# Search over pressure for a chosen lattice parameter c of Nb3RuCN2 (I4mm)

The aim is to find the pressure that brings the lattice parameter c of Nb3RuCN2 (I4mm) to 8.559 Å, with a tolerance of 0.003 Å. Runs were done with r2SCAN in VASP. Apart from 0, 2, 4 and 6 GPa, no settings are accessible to the runs.

A first calculation was made at 0 GPa, giving 8.579 Å. The value so far is too high. Since pressure usually shortens the lattice parameters, the next run uses 4 GPa, which gives 8.544 Å. From a straight line through the two most recent results, the target should be met near 2.3 GPa. The run was made at 2 GPa, the nearest possible setting, giving 8.561 Å. This falls within the tolerance, so the search is complete after three runs.